**Finding a given minimum direct gap among crystals of three elements**

This entry searches 8 crystals of three elements for one whose minimum direct gap is 1.3 eV to within 0.1 eV. Candidates are calculated one after another with optPBE-vdW, using VASP. Values of the formation energy from earlier calculations are available for all candidates and are shown below.

| candidate | structure | formation energy (eV/atom) |
|---|---|---|
| Al5InSb6 | C222 | -0.2058 |
| MgGeO3 | R-3 | -2.3394 |
| Al5InP6 | C222 | -0.6413 |
| KInO2 | R-3m | -1.4722 |
| CsBaBr3 | Pnma | -2.3902 |
| InAgO2 | R-3m | -1.2088 |
| SnPb3O6 | R3 | -1.3716 |
| Al5InAs6 | C222 | -0.4961 |

Earlier results for crystals of three elements show that those with a higher formation energy mostly have a smaller minimum direct gap, and this guides the choice of candidates.

1. The crystal Al5InP6 comes first, and its minimum direct gap turns out to be 1.8 eV.
2. The value is too high, which points to a higher formation energy. The next choice, Al5InSb6 at -0.2058 eV/atom, yields 0.8 eV.
3. Following a straight line through the last two results, the target should lie at a formation energy of about -0.4235 eV/atom. The nearest candidate still available is Al5InAs6, with -0.4961 eV/atom, and it gives 1.3 eV.

This meets the target of 1.3 eV within the tolerance, so this crystal is the match, after three runs.